Finding the share of Sb replaced by As that gives BSb (zinc blende) the wanted Poisson's ratio

The task was to determine the share of Sb replaced by As that brings the Poisson's ratio of BSb (zinc blende) to 0.1627 within 0.0010. I used LDA in CP2K for this. Please keep in mind that the runs are restricted to 0, 25, 50, 75 and 100 %.

A first run at 75 % gave a value of 0.1498. Since the value was too low and the direction was not yet known, I made a second run at 100 %, obtaining 0.1411. Since the last step led away from the target, I went to the other side, to 50 %, obtaining 0.1570. A linear estimate based on the last two runs gives about 32 %, so I took the nearest available setting, 25 %. It gave 0.1630. With this result the target is met within the tolerance, after four runs.